Target: a density of 4.460 g/cm³, within 0.100 g/cm³. Candidates: 17 crystals that contain sulfur. Each is calculated in turn with CHGNet 0.3.0 in the chgnet package. The mean atomic mass is known for all candidates and is given here.

```
candidate,mean atomic mass (u)
Sn4Se3S (Pm-3m),93.0
Cd2SeS (R-3m),84.0
LaYAl2S6 (R32),47.4
Zn2SeS (P3m1),60.4
La8Se3S3N4 (Pm),83.4
MgCu2SnS4 (I-4),49.8
Al2S3 (R-3c),30.0
Mo2SbS2 (P2_1/m),75.6
GeS (rock salt),52.3
MgCd3S4 (Cmmm),61.2
MgS (P6_3mc),28.2
Ti4FeS8 (C2/m),38.8
LiBiS2 (P4/mmm),70.0
FeNi2S4 (spinel),43.1
MoTeS (F-43m),85.2
Cu2ZnSnS4 (I-42m),54.9
MnS (NiAs type),43.5
```

The choice follows a trend seen in earlier results for crystals that contain sulfur. There, a higher mean atomic mass mostly means a higher density.

The search starts with MoTeS. The result is 6.315 g/cm³. Above the target. A lower mean atomic mass is needed, so Cu2ZnSnS4 comes next, with 54.9 u. Its result is 4.475 g/cm³. This is the one that was looked for, with the target of 4.460 g/cm³ met.